We look among 14 films that contain sulfur for one whose electron affinity equals 5.55 eV to within 0.07 eV. Each candidate in turn receives a PBE calculation in SIESTA 5.4.2. The geometries rest on PBEsol, with which we relax each crystal before the calculations reported here.

The following table gives, for every candidate, the band gap known from earlier calculations.

| candidate | crystal structure | film | band gap (eV) |
|---|---|---|---|
| Zn2CdHgS4(010) | Cm | 9.9 Å | 1.9 |
| ZnCd2S3(100) | C2 | 6.0 Å | 2.3 |
| Mg2Zn2CdS5(11-20) | R3m | 7.9 Å | 2.8 |
| CrAgS2(11-20) | R3m | 6.9 Å | 0.2 |
| Ga2S3(010) | Cc | 9.6 Å | 2.1 |
| Lu2S3(0001) | R-3c | 9.0 Å | 2.4 |
| ZrS2(001) | P2_1/c | 9.3 Å | 1.0 |
| MnSbS2Br(010) | C2/m | 3.8 Å | 1.1 |
| SnSO(001) | P2_13 | 11.5 Å | 1.0 |
| Zr3S2O4(100) | – | 8 Å, S at the surface | 1.4 |
| Pb2SeS(11-20) | R-3m | 8.5 Å | 1.2 |
| Zn3CdHgS5(11-20) | R3m | 5.9 Å | 2.3 |
| TiCdCu2S4(100) | I-42m | 10.9 Å | 0.8 |
| Cd5TeSe2S2(100) | I-4m2 | 4.3 Å | 1.9 |

The choice of the next candidate follows a trend seen in earlier results for films that contain sulfur: a larger band gap mostly comes with a smaller electron affinity.

1. The search starts with SnSO(001). Its electron affinity is 5.12 eV.
2. Since the result falls short of the target, the next candidate has a smaller band gap. We take TiCdCu2S4(100) (0.8 eV) and find 5.52 eV.

The result meets the target of 5.55 eV, so this crystal is the one sought.